At which biaxial strain in the (0001) plane does the volume per atom of SiO2 (P3_221) reach 11.90 Å³, within 0.04 Å³? Calculations with non-SCC DFTB in DFTB+ answer this. Calculations can only be carried out at the following settings: -1.6, -0.8, 0, +0.8 and +1.6 %.

A first run is made at 0 %, and it gives 12.30 Å³.

The value so far is too high. Since stretching a crystal usually gives it more volume, the next setting to try is -1.6 %, which gives 11.90 Å³.

That result is close enough to 11.90 Å³, and the search stops after two runs.